Our question is simple to state: what biaxial strain in the (0001) plane brings the mean nearest-neighbour distance of Cs2TiF6 (P-3m1) to 2.1779 Å, to within 0.0009 Å? Calculations with PET-OMat-S+D3(BJ) in UPET 0.3.1 will tell us. Runs are available at -1.5, -0.75, 0, +0.75 and +1.5 % and at no other settings.

Starting at -0.75 %, the calculation returns 2.1716 Å.

A value that is too low can be corrected with some basic physics: stretching a crystal usually moves its atoms apart. So we move to +0.75 %. This gives 2.1809 Å.

From a linear estimate through the last two runs we get about +0.27 %, so we run at the nearest available setting, 0 %. It gives 2.1774 Å.

This lies within the tolerance, so we are done.